The task is to find, among 15 crystals of three elements, one with a volume per atom of 19.906 Å³, to within 0.900 Å³. Each candidate is calculated separately with PBE in VASP.

For all candidates the mean atomic mass is known beforehand. The table below gives it.

```
candidate  structure  mean atomic mass (u)
Fe3Ni3Pt2       Pmmm                 91.72
NdAlSi        I4_1md                 66.44
Al3Ni3Ru2       Pmm2                 57.40
In4Sb3P         Pmm2                106.94
CsInI2         P-3m1                125.38
Nb2GaNi3    P6_3/mmc                 71.94
Ti3Fe5P4          Pm                 45.56
Hf3Sb2S3       P-62m                109.40
TmMn2Si     P6_3/mmc                 76.72
AlNiRh          P3m1                 62.86
VMn2Si12        C2/c                 33.19
V4AlSe8        F-43m                 66.35
Si5PbC6         P31m                 34.97
NaMo3S3       P6_3/m                 58.15
ZrGe3O8         C222                 36.43
```

To choose among the candidates, we use what earlier results for crystals of three elements show: a higher mean atomic mass mostly comes with a larger volume per atom.

The first candidate is NdAlSi, with a volume per atom of 22.003 Å³. The value is too high. A lower mean atomic mass should help, so NaMo3S3 (58.15 u) is next. Its result is 19.910 Å³. With this result the search is complete, and this is the crystal that was looked for.